# Adjustment of strain along [100] under uniaxial stress to reach a specified density for SiGe5 (Imm2)

The strain along [100] under uniaxial stress at which the density of SiGe5 (Imm2) reaches 4.95 g/cm³, within 0.01 g/cm³, is determined from Tersoff calculations performed with LAMMPS 22 Jul 2025. No settings other than -3, -2, -1 and 0 % were available for the calculations.

An initial run at 0 % yields 4.89 g/cm³. -2 % was tried next, because the value so far was too low and stretching a crystal usually lowers its density. It gave 4.94 g/cm³. The result falls within the tolerance, and the search was terminated at this point.